This section searches for the biaxial strain in the (100) plane that gives ZrHfNbN3 (Imm2) a mean nearest-neighbour distance of 2.2480 Å, within 0.0010 Å, using revPBE in SIESTA. In this workflow the setting can take the values 0, +0.75, +1.5 and +2.25 % and nothing in between.

At +0.75 %, the first calculation gives 2.2563 Å. So far the result is too high, and stretching a crystal usually moves its atoms apart. The search therefore moves to 0 %, on the side that corrects this, and obtains 2.2485 Å. The value of 2.2485 Å at 0 % lies within the tolerance, so we stop here. It took two runs to reach 2.2480 Å.